## Searching crystals that contain platinum for a crystal with a wanted density

Using the unnamed code with HSE06, we calculate the density of 15 crystals that contain platinum, one at a time, until one reaches 20.97 g/cm³ within 0.50 g/cm³.

Each candidate's mean atomic mass is already available, as shown below.

| candidate | structure | mean atomic mass (u) |
|---|---|---|
| Pd3Pt | I4/mmm | 128.6 |
| PtPb2 | fluorite | 203.2 |
| Pt3Ir | P4/mmm | 194.4 |
| PtMo | Pmma | 145.5 |
| Cu2Pt | I4/mmm | 107.4 |
| Hf4PdPt3Ge4 | P-43m | 141.3 |
| AuPt3 | I4/mmm | 195.6 |
| NiPt2Sn | P4/mmm | 141.9 |
| SrPtAs | P6_3/mmc | 119.2 |
| PdPt3Si4 | P-1 | 100.5 |
| Ti2Co3PtIr2 | C2/m | 106.5 |
| TaPt5 | C2/m | 192.7 |
| VPdPt | Pmmm | 117.5 |
| PdPt3Si8 | C2/m | 76.4 |
| ScAu7Pt | Imm2 | 179.9 |

Earlier results for crystals that contain platinum show that those with a higher mean atomic mass mostly have a higher density, which guides our choice among them.

We start with Pd3Pt, which gives 14.32 g/cm³. The result is below the target. Next is Pt3Ir, with a higher mean atomic mass of 194.4 u, giving 21.71 g/cm³. A straight line through the last two results puts the target at a mean atomic mass of about 187.8 u. The closest remaining candidate is TaPt5 (192.7 u), which gives 20.79 g/cm³. This crystal is the one we were looking for, and the search ends here after three runs.